Which of 11 aluminium vacancies has a defect formation energy of 5.5 eV, within 0.4 eV? The defect formation energy is calculated with PBEsol in VASP 6.6.1, one candidate at a time. Here is the outward shift of the neighbours for each candidate, taken from earlier calculations.

```
candidate,crystal structure,defect,mean outward shift of neighbours (Å)
InAlN2,Cm,"Al vacancy (site 2 of 3), cell of 35 atoms",0.25
TaNbAl12Mo2,Pmmm,"Al vacancy (site 1 of 6), cell of 31 atoms",-0.04
InAlSb2,P-4m2,"Al vacancy, cell of 31 atoms",-0.37
MgAl2Se2S2,I4_1md,"Al vacancy, cell of 27 atoms",0.10
TaAl7CuMo2,Cm,"Al vacancy (next to 7 Al, 3 Mo and 2 Ta), cell of 32 atoms",-0.04
MgAlInO4,R3m,"Al vacancy, cell of 27 atoms",0.19
TiAl3,C2/m,"Al vacancy (next to 12 Al), cell of 23 atoms",-0.03
AlGaIn2N4,I-4,"Al vacancy, cell of 31 atoms",0.25
TaMnAl10,P312,"Al vacancy (site 4 of 5), cell of 35 atoms",-0.01
AlSb,zinc blende,"Al vacancy, cell of 31 atoms",-0.29
Al6SbAs3P2,Cm,"Al vacancy (site 1 of 4), cell of 35 atoms",0.00
```

The choice is guided by a trend seen earlier for aluminium vacancies: those with a larger outward shift of the neighbours tend to have a higher defect formation energy. The first candidate is the Al vacancy in InAlSb2, with a defect formation energy of 2.4 eV. Too low, so the next pick has a larger outward shift of the neighbours. That is the Al vacancy in AlSb, at −0.29 Å, and it comes out at 2.5 eV. Since the value falls short, we turn to the Al vacancy in TaNbAl12Mo2, with a larger outward shift of the neighbours of −0.04 Å. The result is 0.5 eV. Here the rule of thumb fails: the Al vacancy in TaNbAl12Mo2 lands further from the target. Outward shift of the neighbours is clearly only part of the picture. The search continues. Since the value falls short, we turn to the Al vacancy in MgAlInO4, with a larger outward shift of the neighbours of 0.19 Å. The result is 11.8 eV. A straight line through the last two results puts the target at an outward shift of the neighbours of about 0.06 Å. Of the crystals left, the Al vacancy in MgAl2Se2S2 comes nearest, at 0.10 Å, and gives 5.3 eV. That matches 5.5 eV closely enough, so this crystal is the one.